**Which biaxial strain in the (0001) plane gives Cd3TeS2 (P3m1) the density we want**

So for Cd3TeS2 (P3m1), we're looking for the biaxial strain in the (0001) plane where the density comes out at 5.46 g/cm³, within 0.01 g/cm³. The runs are Stillinger-Weber, done in LAMMPS 22 Jul 2025. We can't pick any setting we like. We can run at -3, -2, -1 and 0 %, and only there.

Start with 0 %. It comes out at 5.31 g/cm³. Right now we are too low. Here is the physics: stretching a crystal usually lowers its density. That points to −2 %. The result is 5.46 g/cm³. Close enough to 5.46 g/cm³. We can stop.